For AlCo (CsCl type), we search for the biaxial strain in the (001) plane that brings the mean nearest-neighbour distance to 2.432 Å. A result within 0.001 Å counts as a match. The method is PBEsol, and the program is VASP. The runs are limited to -1.5, -1, -0.5 and 0 %.

The first result, at 0 %, is 2.444 Å. The value so far is too high. We know that stretching a crystal usually moves its atoms apart. So the next run used -0.5 %. It gave 2.440 Å. We draw a straight line through the last two results. It meets the target at about -1.50 %. So we run at -1.5 %, the closest available setting, and get 2.432 Å. This is within the tolerance, and the search is finished.